**Search for the biaxial strain in the (001) plane that sets the density of TaAlO4 (C2/m)**

Using PBEsol in VASP, runs at several settings of the biaxial strain in the (001) plane are made until the density of TaAlO4 (C2/m) lies within 0.01 g/cm³ of 6.56 g/cm³. Calculations are available only at -3, -2, -1 and 0 %.

We start at 0 %, which gives 6.38 g/cm³.

It is known that stretching a crystal usually lowers its density. With the value so far too low, the search moves to -2 %, which yields 6.56 g/cm³.

With this result inside the tolerance, the search is complete after two runs.